## Dependence of the lattice parameter c of LaYO3 (P3m1) on pressure

We sought the pressure at which the lattice parameter c of LaYO3 (P3m1) reaches 5.963 Å, within 0.010 Å, using PET-MAD-S 1.6 calculations in UPET 0.3.1. The calculations are limited to 0, 2.5, 5, 7.5 and 10 GPa.

The starting point was 0 GPa, which gave 6.054 Å.

So far the result is too high. It is known that pressure usually shortens the lattice parameters. The search therefore moves to 5 GPa. There the value is 5.896 Å.

A straight line through the last two runs reaches the target at about 2.9 GPa. The nearest available setting is 2.5 GPa, which gave 5.970 Å.

This meets the tolerance. In total, the search required three runs.